A substitution energy of 1.19 eV, within 0.10 eV, is the target for a search among 12 molybdenum-doped crystals. Each candidate is calculated in turn with MACE-MPA-0 in MACE 0.3.16. Earlier calculations give the change in volume per atom of every candidate, as listed in the following table.

| candidate | crystal structure | defect | change in volume (%) |
|---|---|---|---|
| Ta3NbN4 | Pmm2 | Mo-doped, cell of 32 atoms | -0.30 |
| TiAl6W | P4/mmm | Mo-doped, cell of 32 atoms | 0.26 |
| TiCr2 | cubic Laves | Mo-doped, cell of 24 atoms | 1.18 |
| Zr5C3N2 | R-3m | Mo-doped, cell of 30 atoms | -1.27 |
| ZrHfN2 | P-6m2 | Mo-doped, cell of 36 atoms | -0.94 |
| TaW3Si8 | P4/mmm | Mo-doped, cell of 24 atoms | 0.28 |
| TiAl2W3C2 | P3m1 | Mo-doped, cell of 32 atoms | 0.00 |
| TaAlRu2 | P4/mmm | Mo-doped, cell of 32 atoms | -0.39 |
| Nb3Ge | Pm-3n | Mo-doped, cell of 32 atoms | -0.38 |
| Zr3TiN4 | Pm-3m | Mo-doped, cell of 32 atoms | 0.19 |
| Al4W | I4/m | Mo-doped, cell of 25 atoms | 0.32 |
| ZrHfTi2N4 | Pmmm | Mo-doped, cell of 32 atoms | -1.31 |

For molybdenum-doped crystals, earlier results indicate that the substitution energy is mostly lower where the change in volume per atom is larger. Candidates are chosen accordingly.

The substitution energy of Mo-doped TiCr2, taken first, comes out as 0.31 eV. With the result too low, Mo-doped Al4W is calculated next, as its change in volume per atom of 0.32 % is smaller. The value obtained is -0.43 eV. Contrary to the rule of thumb, the value for Mo-doped Al4W lies further from the target. The change in volume per atom is therefore not the only factor, and the search goes on. As the last value lies below the target, Mo-doped TaAlRu2, with a smaller change in volume per atom of -0.39 %, follows. It yields 1.24 eV. This crystal is therefore the one sought, and the search ends after three runs.